The question is which of 12 point defects in crystals that contain nitrogen has a change in volume per atom of 1.3 %, within 0.2 %. We calculate the change in volume per atom one candidate at a time with PET-MAD-S 1.6+D3(BJ) in UPET 0.3.1.

The distance to the site's neighbours for each candidate is already known from earlier calculations:

| candidate | crystal structure | defect | mean distance to neighbours (Å) |
|---|---|---|---|
| SiGe5N8 | Pm | 12.5% O | 1.870 |
| Ge3N4 | P6_3/m | 6.25% S | 2.225 |
| GaAlN2 | P3m1 | Ge-doped, cell of 32 atoms | 1.888 |
| Si3Ge3N8 | Pm | 6.25% O | 1.859 |
| Sc2InN3 | Immm | 10% Zr | 2.234 |
| Y2ScInN4 | R3m | Ti-doped, cell of 32 atoms | 2.197 |
| Ta3NbN4 | Cmm2 | 6.25% S | 2.336 |
| Sc3In2N5 | R-3m | 6.67% S | 2.496 |
| HfNCl | R-3m | O-doped, +1.6% biaxial strain in the (0001) plane, cell of 24 atoms | 2.180 |
| GaIn3N4 | P-43m | Zn-doped, cell of 32 atoms | 2.048 |
| Ga2In2AsPN2 | Pm | Si-doped, cell of 24 atoms | 2.339 |
| Al3Ga4P3N4 | Cm | 12.5% C | 1.962 |

Earlier results for point defects in crystals that contain nitrogen show that a larger distance to the site's neighbours mostly goes with a larger change in volume per atom. We use that to guide the choice.

1. First up is O-doped HfNCl, with a change in volume per atom of −0.3 %.
2. Too low. Next is Ta3NbN4 with 6.25% S, whose distance to the site's neighbours is larger at 2.336 Å, and it gives 2.9 %.
3. A straight line through the last two results puts the target at a distance to the site's neighbours of about 2.258 Å. Of the crystals left, Sc2InN3 with 10% Zr comes nearest, at 2.234 Å, and it gives 0.8 %.

Summary of where the search ended: after three runs, the results and the guiding rule point to a distance to the site's neighbours between 2.234 Å and 2.336 Å. None of the candidates we have not yet tried sits in that window. For reference, the nearest value we found was 0.8 %, for Sc2InN3 with 10% Zr.